## Which value of the pressure gives InPd2Ge (C222) the required volume per atom

In this exercise we ask at which pressure the volume per atom of InPd2Ge (C222) reaches 15.94 Å³, within 0.05 Å³. We answer it with PBEsol calculations in VASP. Keep in mind that results can be obtained for 0, 2.5, 5, 7.5 and 10 GPa only, so those are the settings we can check.

The first run, at 10 GPa, gives 15.79 Å³. The value so far is too low. Since pressure lowers the volume per atom, the next setting should be 5 GPa. It gives 16.31 Å³.

A linear estimate from the last two runs puts the target at roughly 8.6 GPa. The nearest setting we can use is 7.5 GPa, which gives 16.04 Å³. Settings 7.5 GPa and 10 GPa sit next to each other and bracket the target of 15.94 Å³, but both results fall outside the tolerance. So there is no setting to report, only the closest one, 7.5 GPa, which gives 16.04 Å³. Interpolating linearly between the two gives an estimate of about 8.5 GPa.

All of the runs so far are collected in the following table, listed in the order they were made.

```
pressure (GPa)  volume per atom (Å³)
10                             15.79
5                              16.31
7.5                            16.04
```